Question: which of 12 crystals that contain indium reaches a transverse speed of sound of 2.35 km/s, within 0.05 km/s? I compute candidates one by one using PBE+D3(BJ) in CP2K. The mean atomic mass is already known for each candidate, as listed below.

```
candidate    structure  mean atomic mass (u)
AlInB2Sb4        P-4m2                  81.3
GaInO3        P6_3/mmc                  46.5
In4SbP3          P-43m                  84.2
GaInSb2            R3m                 107.0
AlInAsP           Pmm2                  61.9
AlGaIn2Sb4         I-4                 101.7
Ga2In2Bi3As        R3m                 133.9
AlIn2As3          P3m1                  80.2
AlInP2             R3m                  50.9
InSb          wurtzite                 118.3
In4SbP3          I-42m                  84.2
Ga2In2Sb3As        R3m                 101.2
```

Among crystals that contain indium, a higher mean atomic mass has mostly gone with a lower transverse speed of sound in earlier results. This guides which candidate I try next.

I start with AlInP2, which gives 3.22 km/s. Too high. I pick Ga2In2Sb3As, with a higher mean atomic mass of 101.2 u, and get 2.01 km/s. The result is below the target. Next is In4SbP3 (P-43m), whose mean atomic mass is lower at 84.2 u. It gives 2.30 km/s. This crystal meets the target, which ends the search after three runs.